Question: which of 10 crystals that contain tin has a density of 6.548 g/cm³, within 0.200 g/cm³? The density is calculated with PET-MAD-S 1.6 in UPET 0.3.1, one candidate at a time. The mean atomic mass of each candidate is already known:

```
candidate           mean atomic mass (u)
Mo2Sn2N5F5 (Pm)                     42.5
GeSnPbC (R3m)                      102.6
GeSn (Pm)                           95.7
SrSn3 (Cu3Au type)                 110.9
Sr3SnO (Pm-3m)                      79.5
Cu2AgSn (F-43m)                     88.4
LaPdRuSn2 (I-4m2)                  116.8
Ba2ZrSnO6 (P4/mmm)                  58.1
Sn6Te3Se2S (C2/m)                  107.1
Si3SnSe8 (P-4)                      69.6
```

For crystals that contain tin, a higher mean atomic mass mostly goes with a higher density. We use this to pick the next candidate. For LaPdRuSn2, the first candidate, the calculation gives 8.598 g/cm³. Too high. Next comes a crystal with a lower mean atomic mass, Cu2AgSn (88.4 u). Result: 9.281 g/cm³. Cu2AgSn breaks the rule of thumb. Its result lies further from the target. Other factors besides the mean atomic mass matter. The search continues. Since the result is too high, the next candidate has a lower mean atomic mass. This is Mo2Sn2N5F5, with 42.5 u. Its result: 4.695 g/cm³. By a linear estimate the target lies at a mean atomic mass near 61.0 u. Among those left, Ba2ZrSnO6 is closest (58.1 u). Its result: 6.652 g/cm³. This is the crystal that was sought.